Goal: find the biaxial strain in the (11-20) plane at which SiSn (R-3m) has a maximum zone-centre phonon frequency without LO shift of 469.8 cm⁻¹ (±2.0 cm⁻¹). All runs used GFN1-xTB in tblite 0.8.0. Runs are only available at -1, 0, +1 and +2 %.

I started at 0 % and got 481.9 cm⁻¹.

Too high, but one run can't show which way to move. A second run at +1 %: 469.5 cm⁻¹.

That is close enough, so the search stops after two runs.